The question here is at which strain along [0001] under uniaxial stress the maximum zone-centre phonon frequency without LO shift of WSiGe (P3_212) reaches 352.25 cm⁻¹, within 2.00 cm⁻¹. We answer it with MACE-MPA-0 calculations in MACE. Only the settings -1.5, -0.75, 0, +0.75 and +1.5 % were available for the runs.

We begin at 0 %, which yields 327.09 cm⁻¹. The first value is too low. A run at +0.75 % is needed to establish the direction, and it gives 318.57 cm⁻¹. From a straight line through the latest two values, the target falls at roughly -2.21 %. Running the nearest setting, -1.5 %, gives 351.73 cm⁻¹. The result is close enough to the target of 352.25 cm⁻¹, and the search stops after three runs.

The runs are gathered below in the order they were performed.

```json
[
  {"strain (%)": 0, "max. phonon at Γ, no LO shift (cm⁻¹)": 327.09},
  {"strain (%)": 0.75, "max. phonon at Γ, no LO shift (cm⁻¹)": 318.57},
  {"strain (%)": -1.5, "max. phonon at Γ, no LO shift (cm⁻¹)": 351.73}
]
```